Using PET-OMAD-S in UPET, we calculate the longitudinal speed of sound of 15 crystals of three elements, one at a time, until we find one at 6.13 km/s within 0.20 km/s. For every candidate, the mean atomic mass is known in advance and listed below.

| candidate | structure | mean atomic mass (u) |
|---|---|---|
| SrCa3O4 | Pm-3m | 34 |
| MgScAg2 | Heusler | 71 |
| Ga2SbAs | P-4m2 | 84 |
| Zn2TeS | P-4m2 | 73 |
| WMo3Si8 | Immm | 58 |
| Ti3Mo3Si5 | Cm | 52 |
| GaPt6Pb | P4/mmm | 181 |
| ScTi3Ru4 | Im-3m | 74 |
| InB3P4 | P-4m2 | 34 |
| ZrGeC2 | P3m1 | 47 |
| SiGeO4 | I4_1md | 27 |
| GeSnO4 | I4_1md | 43 |
| SnSiO4 | I-4 | 35 |
| RuTeSe | Pmn2_1 | 103 |
| LiYTe2 | R-3m | 88 |

Among crystals of three elements, a higher mean atomic mass usually goes with a lower longitudinal speed of sound, according to earlier results. This helps us decide which candidate to try next.

Our first calculation is for RuTeSe, with a result of 4.90 km/s. The result is below the target. We therefore move to a lower mean atomic mass and try ScTi3Ru4 (74 u), which gives 6.04 km/s. ScTi3Ru4 meets the target with 6.04 km/s, after two runs.